There are 12 crystals that contain calcium to choose from, and the aim is a Young's modulus of 32.1 GPa, within 5.0 GPa. Each candidate's Young's modulus is computed separately at the PET-OMAD-S level in UPET.

Previous calculations provide the volume per atom for all of the candidates. These values are given below.

| candidate | volume per atom (Å³) |
|---|---|
| CaNi2P2 (I4/mmm) | 13.83 |
| CaMg2PN (P4/mmm) | 16.36 |
| CaHf2W2S6 (P4/mmm) | 18.89 |
| CaH2 (Pnma) | 11.39 |
| Ca3SiS (Pm-3m) | 27.81 |
| CaIn2Sn (P4/mmm) | 25.09 |
| CaSnO3 (cubic perovskite) | 12.99 |
| CaRu4Sn6 (I-42m) | 20.79 |
| Sr3CaSi8 (C222) | 21.51 |
| Sr3Ca4La (Im-3m) | 43.08 |
| Ca3Ga3Ge2SnH3 (R3) | 17.78 |
| CaMgGe2O6 (R-3) | 12.26 |

In earlier results for crystals that contain calcium, the volumes per atom and Young's moduli have mostly moved in opposite directions, a larger volume per atom usually meaning a lower Young's modulus. The selection follows this pattern. First in line is CaH2, with a calculated Young's modulus of 78.4 GPa. The value lies above the target, and CaHf2W2S6, whose volume per atom of 18.89 Å³ is larger, is tried next. The result is 100.5 GPa. Contrary to the rule of thumb, CaHf2W2S6 has moved away from the target, and so the volume per atom cannot be the only factor. We carry on with the remaining candidates. As the result exceeds the target, the next candidate should have a larger volume per atom. Ca3SiS, with 27.81 Å³, yields 76.1 GPa. The next candidate, Sr3Ca4La, has a larger volume per atom, namely 43.08 Å³, since the last result was too high. Its value is 30.8 GPa. This crystal therefore meets the requirement, and the search is complete.